### Crystals that contain silicon: screening for a given density

This page records a search among 13 crystals that contain silicon for a density of 5.99 g/cm³ (tolerance 0.10 g/cm³). Calculations were done one by one with PBE in VASP.

Known mean atomic mass of the candidates:

| candidate | mean atomic mass (u) |
|---|---|
| Mo3Si4 (Pm-3m) | 57.2 |
| SiSn5 (P-3m1) | 103.6 |
| SiF2 (Pnnm) | 22.0 |
| FeSi (zinc blende) | 42.0 |
| TiIrSi4 (P4/mmm) | 58.7 |
| Si4Ge (P6/mmm) | 37.0 |
| Si2P3 (Pm-3m) | 29.8 |
| Si2Ge (I4_1/amd) | 42.9 |
| SiSe3 (P6/mmm) | 66.2 |
| Mg2Si3 (R-3c) | 26.6 |
| SiGeO4 (Cmmm) | 27.5 |
| SiGe5 (I4/mmm) | 65.2 |
| Au2SiSbN3 (R32) | 83.7 |

I chose the next candidate using a trend from earlier results for crystals that contain silicon: where the mean atomic mass is higher, the density is mostly higher as well.

I started with SiGeO4, which gives 5.15 g/cm³.

To bring the value up I chose FeSi, with a higher mean atomic mass (42.0 u). It gives 4.02 g/cm³.

FeSi did not follow the rule of thumb and moved away from the target, so mean atomic mass alone does not decide it. The search goes on. Since the result is below the target, I picked Au2SiSbN3, with a higher mean atomic mass of 83.7 u. Its result is 6.04 g/cm³.

This crystal is the match, and the search is finished after three runs.